A target band gap among crystals that contain cadmium

We are looking among 13 crystals that contain cadmium for one with a band gap of 1.022 eV, give or take 0.100 eV. Each candidate is calculated separately with optB88-vdW in CP2K 2026.2. Earlier calculations provide the formation energy for every candidate, listed in the following table.

```
candidate           formation energy (eV/atom)
Ga2CdS4 (spinel)                         -0.76
CdGeAs2 (I-42d)                          -0.09
Cd6Te3Se2S (P3m1)                        -0.57
Na2Cd3Se4 (P-43m)                        -0.74
Cd4TeSeS2 (P4mm)                         -0.55
GaCd2AgSe4 (I-42m)                       -0.52
CaCdPt2 (Heusler)                        -0.61
Al2CdS4 (spinel)                         -1.22
Sc2CdS4 (spinel)                         -1.85
Zn3CdSeS3 (Cm)                           -0.85
CsLuCdS3 (Cmcm)                          -1.63
In2CdS4 (spinel)                         -0.79
Ca2CdSnCl8 (P4mm)                        -1.81
```

For crystals that contain cadmium, earlier results point to a pattern: when the formation energy is higher, the band gap is mostly smaller. We choose candidates with that in mind.

1. The first calculation, for Cd6Te3Se2S, gives a band gap of 0.000 eV.
2. Too low. We move to a lower formation energy and take Al2CdS4, with -1.22 eV/atom, which gives 2.450 eV.
3. Fit a straight line to the last two results and the target falls at a formation energy of roughly -0.84 eV/atom. We take Zn3CdSeS3, with -0.85 eV/atom, and get 1.305 eV.
4. The linear estimate from the last two results is a formation energy of about -0.76 eV/atom. Of those left, Ga2CdS4 is nearest at -0.76 eV/atom: 1.002 eV.

This is the crystal we were after, found after four runs.